The question: which of 11 crystals with the zinc-blende structure has a band gap of 4.321 eV, within 0.100 eV? The band gap is calculated with PBEsol+D3 in SIESTA 5.4.2, one candidate at a time. The following table lists the mean nearest-neighbour distance of the candidates. All values come from earlier calculations.

| candidate | mean nearest-neighbour distance (Å) |
|---|---|
| MgSe | 2.564 |
| BN | 1.565 |
| InSb | 2.819 |
| SiC | 1.891 |
| AlP | 2.369 |
| CdS | 2.507 |
| InN | 2.169 |
| AlSb | 2.667 |
| CuI | 2.548 |
| InAs | 2.631 |
| AlN | 1.892 |

We know something from earlier results. In crystals with the zinc-blende structure, the band gap is mostly smaller when the mean nearest-neighbour distance is larger. The search uses this. The first candidate is InAs. Its band gap comes out as 0.000 eV. Below the target, so we move to a smaller mean nearest-neighbour distance. SiC (1.891 Å) yields 1.234 eV. The last result is too low. So the next candidate has a smaller mean nearest-neighbour distance: BN, at 1.565 Å. It gives 4.391 eV. This crystal is the one sought. The search took three runs.